At what biaxial strain in the (001) plane does the density of Si2Ge3SnN8 (Pm) come to 4.619 g/cm³, within a tolerance of 0.010 g/cm³? This is settled by calculations at the SevenNet-l3i5 level in SevenNet 0.13.0. Calculations are, however, available only at 0, +1.2, +2.4 and +3.6 %, so the answer must be drawn from these settings alone.

We begin at 0 %, which gives 4.754 g/cm³. Because stretching a crystal usually lowers its density, a value that is too high indicates which side of the range to explore. The next run, at +1.2 %, yields 4.681 g/cm³.

A linear estimate from the last two points places the target near +2.2 %, so the next run is at +2.4 %, the closest setting available. It gives 4.613 g/cm³. The result lies within the tolerance, so no further runs are needed.